For RbScHf2O6 (Amm2), we look for the pressure that gives a lattice parameter a of 8.180 Å, accepting a deviation of 0.004 Å. The runs are done with VASP at the PBE level. Each run must use one of the settings 0, 2.5, 5 and 7.5 GPa. Other settings are not available.

We start at 0 GPa and obtain 8.209 Å. Known from physics: pressure usually shortens the lattice parameters. With the current value too high, the search moves to 5 GPa and obtains 8.148 Å.

From a linear estimate through the two most recent runs, the target should lie at about 2.4 GPa. The next run is at 2.5 GPa, the nearest available setting, and gives 8.178 Å. This lies within the tolerance around the target of 8.180 Å, so the search ends after three runs.